Among 13 elemental crystals, the aim was to find one whose shear modulus is 33 GPa, give or take 4 GPa. Each candidate was calculated in turn with PBE, using GPAW 26.7.0. Earlier calculations already give us the mean nearest-neighbour distance for every candidate, listed here:

| candidate | structure | mean nearest-neighbour distance (Å) |
|---|---|---|
| Al | P6_3/mmc | 2.852 |
| Si | diamond | 2.371 |
| Si | R-3 | 2.369 |
| Cs | bcc | 5.330 |
| Na | I4/mmm | 3.637 |
| Pb | diamond | 3.046 |
| Co | fcc | 2.492 |
| Zr | hcp | 3.183 |
| Ge | Cmcm | 2.483 |
| Ir | fcc | 2.733 |
| Ge | P4_32_12 | 2.522 |
| Rb | bcc | 4.902 |
| Si | C2/m | 2.352 |

Among elemental crystals, a larger mean nearest-neighbour distance usually goes with a lower shear modulus, at least in earlier results. That steered which candidates I picked. The search began with Ir, giving 222 GPa. That is too high, so the next candidate had a larger mean nearest-neighbour distance: Rb, at 4.902 Å. It gave 1 GPa. Since the result is below the target, I picked Na, whose mean nearest-neighbour distance is smaller, at 3.637 Å. It came out at 3 GPa. Being below the target, this pointed towards a smaller mean nearest-neighbour distance, so I took Zr next, with a mean nearest-neighbour distance of 3.183 Å, and got 34 GPa. So this is the crystal in question, and the search ended after four runs.